Calculations with MACE-MPA-0+D3(BJ) in MACE were used to locate the biaxial strain in the (001) plane at which the strain normal to the plane of ZrTiGe2O8 (P2) came to 1.040 %, within 0.200 %. Only the settings -1.5, -0.75, +0.75 and +1.5 % were available for the calculations.

The search began at +0.75 %, which gave -0.940 %. The result was too low, so the next setting was taken on the side indicated by the relation that a crystal that is stretched in a plane usually gets thinner across it. -1.5 % was then calculated, giving 2.209 %. Drawing a straight line through the last two points gave an estimate of about -0.66 %. The nearest available setting was -0.75 %, which gave 1.038 %. This value fell within the tolerance, so the search was concluded after three runs.